# Films with (010) faces that contain selenium: screening by surface energy

The aim is to find, among 11 films with (010) faces that contain selenium, one with a surface energy of 0.26 J/m² (tolerance 0.04 J/m²). Candidates are calculated one by one using PBEsol in the unnamed code.

The table below lists the mean nearest-neighbour distance of each candidate, taken from earlier calculations.

| candidate | crystal structure | film | mean nearest-neighbour distance (Å) |
|---|---|---|---|
| Ga2HgSe2(010) | C2/m | 7.5 Å | 2.52 |
| Sc2Ge2Te4Se(010) | Cm | 5.8 Å | 2.69 |
| ZnCdHg4Se6(010) | Cm | 6.4 Å | 2.54 |
| RuTeSe(010) | Pmn2_1 | 6.2 Å | 2.43 |
| Pt2TeSe2S(010) | Cm | 5.7 Å | 2.40 |
| Mg2CdSeS2(010) | Cmc2_1 | 3.6 Å | 2.40 |
| Lu2Se3(010) | Immm | 11.0 Å | 2.70 |
| Mg2CdSe3(010) | Cc | 12.7 Å | 2.55 |
| IrSnSe(010) | P2_1/c | 9.5 Å | 2.47 |
| SnPb4Se5(010) | R-3m | 4.3 Å | 2.79 |
| Pb5Te2Se2S(010) | R3m | 8.8 Å | 2.86 |

Earlier work on films with (010) faces that contain selenium suggests that their mean nearest-neighbour distances and surface energies mostly move in opposite directions, a larger mean nearest-neighbour distance going with a lower surface energy. That guided the selection here.

First candidate: Mg2CdSe3(010), 0.43 J/m². As the result exceeds the target, the next candidate has a larger mean nearest-neighbour distance. Lu2Se3(010) (2.70 Å) yields 0.44 J/m². The rule of thumb fails for Lu2Se3(010): its result is further from the target than before. Mean nearest-neighbour distance therefore cannot be the only factor, and the search continues. To bring the value down, a candidate with a larger mean nearest-neighbour distance is needed. SnPb4Se5(010), whose mean nearest-neighbour distance is 2.79 Å, gives 0.27 J/m². That matches 0.26 J/m² closely enough, so the search stops after three runs.